# Picking a crystal from the crystals of space group P4mm that contain cobalt by its longitudinal speed of sound

I am searching 13 crystals of space group P4mm that contain cobalt for a longitudinal speed of sound of 5.65 km/s, within 0.06 km/s, calculating one candidate at a time with PET-OMat-S in UPET. Known beforehand for all candidates: the mean atomic mass, as follows.

```
candidate    mean atomic mass (u)
Fe2Co3Ni3                   58.07
ScZrMnCo                    62.51
Co2NiCu4Pt                  78.23
CoPdSi2                     55.38
CoRuSiGe                    65.18
NbAlCoNi                    59.38
Fe2Co3Au3                  109.92
Fe2Co3Ag3                   76.51
MnFe7CoNi5                  57.02
ScNbMnCo                    62.93
MnFeCoNi9                   58.16
Cd2Fe3Co3C2                 59.32
MnFe2CoNi8                  57.93
```

For crystals of space group P4mm that contain cobalt, earlier results suggest that when the mean atomic mass is higher, the longitudinal speed of sound is mostly lower. That guides my next pick. The first candidate is Fe2Co3Ag3, and its longitudinal speed of sound comes out as 4.42 km/s. To bring the value up I chose CoPdSi2, whose mean atomic mass of 55.38 u is lower. Its result is 6.02 km/s. A straight line through the last two results puts the target at a mean atomic mass of about 60.27 u. Among those left, NbAlCoNi comes nearest (59.38 u), and it gives 6.19 km/s. I expected NbAlCoNi to come closer, but it moved away. The mean atomic mass does not tell the whole story. To bring the value down I chose CoRuSiGe, whose mean atomic mass of 65.18 u is higher. Its result is 5.51 km/s. Linear estimate: mean atomic mass about 63.99 u. Nearest remaining: ScNbMnCo, 62.93 u. Result: 5.64 km/s. Close enough to 5.65 km/s. This is the one.